Determination of the thickness of a film with (001) faces at which NiB (Cmcm) reaches a specified mean nearest-neighbour distance

At which thickness of a film with (001) faces does the mean nearest-neighbour distance of NiB (Cmcm) come to 1.925 Å, to within 0.001 Å? Calculations with PBEsol in VASP 6.6.1 are used to answer this. Calculations are available only at the following settings: 5.9, 7.4, 8.9 and 10.4 Å.

The first run, at 8.9 Å, gives 1.927 Å. The result lies above the target. To establish the direction of the trend, a second run is performed at 5.9 Å, with the result 1.921 Å. The target thus lies between the results at 5.9 Å and 8.9 Å, so the next run is made at 7.4 Å, between the two. It gives 1.925 Å. This is close enough to the target of 1.925 Å to satisfy the tolerance. The search therefore ends, having required three runs.

For reference, all runs are summarised below in chronological order.

```
thickness (Å),mean nearest-neighbour distance (Å)
8.9,1.927
5.9,1.921
7.4,1.925
```